Calculations with MACE-MPA-0 in MACE 0.3.16 were used to find at which biaxial strain in the (11-20) plane the maximum zone-centre phonon frequency without LO shift of Ru (hcp) came to 257 cm⁻¹, within 4 cm⁻¹. No runs were possible at settings other than -3.6, -2.4, -1.2 and 0 %.

A first run was made at 0 %, giving 201 cm⁻¹. Because the first run had already used an extreme setting and its value was too low, the search could only move in one direction. The next run used -2.4 %, which gave 257 cm⁻¹. The result matched the target of 257 cm⁻¹ within the tolerance, and no further runs were made.